We look for the share of Ga replaced by Al that brings the density of GaAs (zinc blende) to 4.70 g/cm³, with a tolerance of 0.08 g/cm³. Each run uses mBEEF in VASP. You can run the calculation only at 0, 25, 50, 75 and 100 %.

A first calculation at 0 % gives 5.36 g/cm³. The first value is too high, and the setting behind it already lies at the edge of the range. The remaining candidates all lie on one side, and 50 % comes next. It yields 4.53 g/cm³. The target lies between the results at 0 % and 50 %, so the next run uses 25 %, between the two. It gives 4.94 g/cm³. None of the available settings works. The results for 25 % and 50 % enclose the target of 4.70 g/cm³, and both lie outside the tolerance. Of the two, 50 % comes closest with 4.53 g/cm³. A linear estimate places the target at about 40 %.